We calculate the degree of spin polarisation near the Fermi level of 15 crystals with the Heusler structure one by one with WC in FLEUR MaX-R8.1 until one lands within 4 % of 82 %. A prior PBEsol relaxation fixes the structures used here. Each candidate's mean atomic mass is already known and appears below.

| candidate | mean atomic mass (u) |
|---|---|
| LaCeMg2 | 81.91 |
| VRh2Sn | 93.87 |
| AlFe2Mo | 58.66 |
| MnPd2Ge | 85.10 |
| CrFe2Si | 47.94 |
| MnCo2Ge | 61.36 |
| VAlCo2 | 48.95 |
| MnNi2Sb | 73.52 |
| Co2WSi | 82.45 |
| MnFe2Si | 48.68 |
| AlNi2Ru | 61.36 |
| MnNi2Sn | 72.76 |
| NbMn2Al | 57.44 |
| ZrCo2Sn | 81.95 |
| MnCo2Si | 50.22 |

For crystals with the Heusler structure, earlier results link a higher mean atomic mass to a lower degree of spin polarisation near the Fermi level in most cases, and the search follows this trend.

Starting with AlNi2Ru, we obtain 43 %. Below target. Next comes CrFe2Si, with a lower mean atomic mass (47.94 u), and the result is 98 %. The straight line through the two latest results hits the target near a mean atomic mass of 51.84 u. MnCo2Si, at 50.22 u, is the nearest remaining choice and returns 98 %. The result exceeds the target. We move to a higher mean atomic mass and take NbMn2Al (57.44 u), which yields 92 %. That is too high, so the next candidate has a higher mean atomic mass: AlFe2Mo, at 58.66 u. It gives 82 %. This crystal meets the target of 82 %, so the search ends after five runs.